# Screening of crystals that contain bismuth by effective hole mass

Candidates: 14 crystals that contain bismuth. Wanted: an effective hole mass of 0.751 mₑ, tolerance 0.020 mₑ. The effective hole mass is computed candidate by candidate with rev-vdW-DF2 in VASP. For each candidate, the band gap is already known from earlier calculations. The values are:

| candidate | band gap (eV) |
|---|---|
| Ge2Bi2Se5 (P-3m1) | 0.303 |
| ScGeBi3S7 (P3m1) | 0.893 |
| Bi2TeSe2 (R-3m) | 0.516 |
| ScGeBi3Te7 (P3m1) | 0.680 |
| AgBiHN (R3m) | 0.525 |
| BiTeCl (P6_3mc) | 1.141 |
| Bi2SeO5 (Aem2) | 2.778 |
| GeBi2Sb2I2 (R-3m) | 0.303 |
| BiSCl (Pnma) | 1.763 |
| ScBiSeO2 (Cmcm) | 0.918 |
| BiSbTe2S (Cm) | 0.530 |
| Sc2BiSbTe6 (Pm) | 0.482 |
| Bi3Sb3Te3Se4S2 (P1) | 0.479 |
| Ba2Bi2Se5 (P-3m1) | 0.449 |

Among crystals that contain bismuth, a larger band gap mostly goes with a larger effective hole mass. This is known from earlier results. The search uses it to pick candidates. GeBi2Sb2I2 is calculated first. It gives 0.062 mₑ. Too low. So the next pick has a larger band gap. BiSCl, with 1.763 eV, gives 0.748 mₑ. This crystal fits. The search is complete after two runs.